Locating a specified longitudinal speed of sound among crystals of space group P6_3/mmc

The search covers 10 crystals of space group P6_3/mmc and stops at one whose longitudinal speed of sound is 4.730 km/s, within 0.100 km/s. Calculations use PET-OMat-S in UPET, one candidate per run. For all candidates, the mean atomic mass is known beforehand:

| candidate | mean atomic mass (u) |
|---|---|
| SrIrAs | 118.3 |
| MnPtGe | 107.5 |
| Zr2RuC | 73.9 |
| Nb2PbC | 101.3 |
| Au | 197.0 |
| Li2S | 15.3 |
| LiTi2 | 34.2 |
| AlN | 20.5 |
| Zr2HfN3 | 67.2 |
| Sn | 118.7 |

The choice of candidate follows a trend from earlier results for crystals of space group P6_3/mmc: where the mean atomic mass is higher, the longitudinal speed of sound is mostly lower. The first candidate is Zr2HfN3, with a longitudinal speed of sound of 6.747 km/s. Since the value is above the target, a crystal with a higher mean atomic mass is chosen next. This is SrIrAs, at 118.3 u, and it gives 3.736 km/s. Drawing a straight line through the last two results places the target near a mean atomic mass of 101.4 u. Next is Nb2PbC (101.3 u), which gives 4.738 km/s. This crystal meets the target of 4.730 km/s, found after three runs.